### Matching a wanted minimum direct gap within crystals of space group R3m

Among 12 crystals of space group R3m, one with a minimum direct gap of 1.5 eV, within 0.2 eV, is sought. Calculations use PBE+D3 in SIESTA 5.4.2, for one candidate at a time. The table below gives the formation energy of every candidate. These values come from earlier calculations.

```
candidate   formation energy (eV/atom)
BaCaBr2F2                      -3.2946
SnPbP2                          0.0930
BaCaCl2F2                      -3.4365
MgZn4Se5                       -0.7590
GaInSe2                        -0.5762
CdI2                           -0.9526
Al7BP8                         -0.5124
BaCaI2F2                       -3.0966
MgZn3CdSe5                     -0.7422
NaAgBrCl                       -1.2423
ZnIn2S4                        -0.7042
MgZn4Te5                       -0.4035
```

Earlier results for crystals of space group R3m show that those with a higher formation energy mostly have a smaller minimum direct gap. This guides the choice of candidate.

1. First comes ZnIn2S4. Its result is 0.3 eV.
2. The result is too low. We turn to a lower formation energy and choose CdI2 (-0.9526 eV/atom). It yields 2.5 eV.
3. From the last two results, a linear estimate gives a formation energy of about -0.8397 eV/atom. Among the remaining crystals, MgZn4Se5 is nearest, at -0.7590 eV/atom. The calculation gives 1.5 eV.

This crystal meets the target of 1.5 eV. No more candidates need testing.